**Volume per atom of CdS (wurtzite) as a function of strain along [1-100] under uniaxial stress**

For CdS (wurtzite), the question is which strain along [1-100] under uniaxial stress gives a volume per atom of 25.519 Å³ within 0.007 Å³. Each run is an r2SCAN calculation in VASP 6.6.1. The entries for this crystal cover -0.5, 0, +0.5 and +1 % and no other settings.

A first calculation at +1 % yields 25.536 Å³.

So far the value is too high. It is known that stretching a crystal usually gives it more volume. Accordingly +0.5 % is tried next and yields 25.503 Å³.

The target of 25.519 Å³ lies between the results for +0.5 % and +1 %, which are neighbouring settings, but neither result is within the tolerance. The closest is +0.5 %, with 25.503 Å³. A straight line between the two results reaches the target at about +0.74 %.